We have 12 crystals of space group P-4m2 and want the one whose Debye temperature is 395 K, give or take 7 K. Each candidate is calculated separately with EAM in LAMMPS. Previous calculations have already provided the mean nearest-neighbour distance of all candidates, as shown here:

```
candidate  mean nearest-neighbour distance (Å)
Co2Ni3Cu3                                2.507
Fe2Co3Ni3                                2.509
FeCo3Pt4                                 2.570
Fe2Co3Cu3                                2.528
Co3Pd3PtW                                2.665
Fe3Co2Pt7                                2.626
TaW7                                     2.629
AlPtMo6                                  2.601
Fe3Pd3Pt2                                2.632
Fe2Ni3Au3                                2.616
Ta5Pt2W                                  2.675
Fe2Ni3Pt3                                2.550
```

A rule of thumb from earlier work on crystals of space group P-4m2: where the mean nearest-neighbour distance is larger, the Debye temperature is mostly lower. This guides the choice here. Starting with Co2Ni3Cu3, the result is 422 K. The result is above the target, so I moved to a crystal with a larger mean nearest-neighbour distance, namely Fe2Co3Cu3 (2.528 Å). That gives 355 K. Fitting a straight line to the last two results gives a mean nearest-neighbour distance of about 2.515 Å. The remaining candidate closest to that is Fe2Co3Ni3 (2.509 Å), and it comes out at 395 K. So this crystal is the one, found after three runs.